### Locating the pressure at which TaC (rock salt) attains a target bulk modulus

For TaC (rock salt), we seek the pressure that yields a bulk modulus of 327.4 GPa to within 1.0 GPa, by means of PET-OMAD-S calculations in UPET. The settings considered here are limited to 0, 2.5, 5 and 7.5 GPa.

At 0 GPa, the first run returns 307.3 GPa. The starting setting lay at the end of the available range and produced a value that was too low. Only settings on one side are thus admissible, and 2.5 GPa, tested next, gives 317.9 GPa.

A straight line through the last two runs reaches the target at approximately 4.7 GPa. The nearest available setting, 5 GPa, gives 327.6 GPa. The result agrees with 327.4 GPa to within the tolerance, so the search ends here, after three runs in total.